For ZnSnBr6 (single layer), which biaxial strain in its plane gives an ionisation energy of 7.151 eV within 0.008 eV? Calculations with PBEsol in GPAW 26.7.0 decide. Restriction: the setting is limited to 0, +1, +2 and +4 %.

At 0 %, the first run gives 7.074 eV.

The starting setting was at one end of the range, and it fell short. Hence only settings on the opposite side are left, and +1 % is tried next, giving 7.128 eV.

Continuing in the same direction, to +2 %: 7.167 eV.

Search ended without a match. Adjacent settings +1 % and +2 % bracket 7.151 eV, yet neither is within the tolerance. The nearer result is that of +2 %, 7.167 eV. By linear interpolation, the target would be reached at about +1.6 %.

Table of runs, in the order performed:

| strain (%) | ionisation energy (eV) |
|---|---|
| 0 | 7.074 |
| 1 | 7.128 |
| 2 | 7.167 |